We sought the biaxial strain in the (001) plane at which the volume per atom of C (diamond) reaches 5.358 Å³, within 0.020 Å³, using GFN1-xTB calculations in tblite. The accessible settings are restricted to -2.4, -1.2, 0, +1.2 and +2.4 %.

The starting point was 0 %, which gave 5.566 Å³.

So far the result is too high. It is known that stretching a crystal usually gives it more volume. The search therefore moves to -2.4 %. There the value is 5.366 Å³.

This meets the tolerance. In total, the search required two runs.